The aim is to find, among 16 crystals of space group P4/mmm, one with a formation energy of -1.73 eV/atom, within 0.10 eV/atom. Candidates are calculated one after another with SevenNet-0 in SevenNet.

The mean atomic mass is already known for every candidate:

```
candidate   mean atomic mass (u)
NbMo3                       95.2
KLaCd2O4                    58.4
ScAl2GaAs4                  58.5
Zn2PdPt                    108.1
GaInAs2                     83.6
Al5CuWMo                    59.8
BaSn2PbO6                   67.8
KNaTa2O6                    52.0
CuRu                        82.3
LaYGa2O6                    46.3
FeHgPt2                    161.6
ScZrRu6C2                   76.7
GaInSb2                    107.0
Mg6GaSn                     41.8
In2AgN                      87.9
NaLaHf2O6                   61.5
```

The search relies on a trend seen in earlier results for crystals of space group P4/mmm. Those with a higher mean atomic mass mostly have a higher formation energy. For a start, NbMo3 is taken. Its formation energy is -0.14 eV/atom. That is too high, so the next candidate has a lower mean atomic mass: KLaCd2O4, with 58.4 u. It gives -1.75 eV/atom. This crystal is the one that was looked for, and the search ends after two runs.